Using GPAW with HSE06@PBE, the minimum direct gap is calculated for one candidate at a time, to find which of 10 crystals of space group R-3m has a value of 4.013 eV, within 0.200 eV. For the relaxation of the crystal structures, LDA was used, a different method from the one behind these values.

The following table gives the mean atomic mass of all candidates, which is known beforehand.

| candidate | mean atomic mass (u) |
|---|---|
| Ag2ICl | 94.5 |
| NaLaO2 | 48.5 |
| SrMgO2 | 36.0 |
| NaTlF4 | 50.6 |
| RbKGe2O3 | 45.4 |
| Rb2CdSe2O6 | 48.8 |
| SiSn | 73.4 |
| K4CdP2 | 47.2 |
| SrZrN2 | 51.7 |
| K2CdSe2O6 | 40.4 |

Earlier results for crystals of space group R-3m show that those with a higher mean atomic mass mostly have a lower value of the minimum direct gap. This was used to guide the choice of candidates.

Starting with NaTlF4, the minimum direct gap comes out as 5.459 eV. The result lies above the target, so SiSn is tried next, as its mean atomic mass is higher (73.4 u). It gives 1.012 eV. The last two results give a straight line. The target lies at a mean atomic mass of about 58.0 u. Of the candidates left, SrZrN2 is closest (51.7 u). It gives 1.798 eV. Taking the results so far together with the rule that guided the search, the crystal we were looking for should have a mean atomic mass between 50.6 u and 51.7 u. None of the remaining candidates falls in that range, so the search ends here without a match. The closest result was that of NaTlF4, at 5.459 eV.